A wanted density sought among crystals of space group Pm-3m

A density of 7.02 g/cm³, to within 0.20 g/cm³, is the aim of a search among 11 crystals of space group Pm-3m. Candidates are calculated one at a time with PBE+D3(BJ) in GPAW.

The table below gives the mean atomic mass, which is known beforehand for each candidate.

```
candidate  mean atomic mass (u)
Ca3PbO                     68.7
Na4Cl3F                    27.2
Ge                         72.6
Ba3PbO                    127.0
S                          32.1
Bi                        209.0
As                         74.9
Te                        127.6
Na4ClF3                    23.1
Sr3PbO                     97.2
Se                         79.0
```

For crystals of space group Pm-3m, a higher mean atomic mass has mostly been found together with a higher density. The next candidate is chosen on this basis. A density of 5.14 g/cm³ is obtained for the first candidate, Ca3PbO. The value lies below the target. The next candidate, Ba3PbO, has a higher mean atomic mass (127.0 u) and yields 6.44 g/cm³. Too low a value is obtained, so the search moves to a higher mean atomic mass. For Te, with 127.6 u, the result is 6.81 g/cm³. The result falls short of the target, and a candidate with a higher mean atomic mass is therefore chosen, namely Bi (209.0 u). It yields 10.32 g/cm³. No crystal was found. To reach 7.02 g/cm³, a mean atomic mass between 127.6 u and 209.0 u would be required according to the results and the search rule, and no untried candidate has one. The value for Te, 6.81 g/cm³, came closest.